**Which pressure gives Mg (hcp) the required minimum optical phonon frequency**

The task is to find the pressure at which the minimum optical phonon frequency of Mg (hcp) reaches 147.2 cm⁻¹, within 1.0 cm⁻¹. r2SCAN calculations in VASP provide the answer. We can run calculations only at 0, 2, 4 and 8 GPa.

At 0 GPa, the first run yields 134.1 cm⁻¹. The search opens at the extreme end of the range, and the result there is too low. That leaves settings on one side only. We run 4 GPa next and obtain 146.7 cm⁻¹. This is close enough to 147.2 cm⁻¹ to meet the tolerance, so no further runs follow.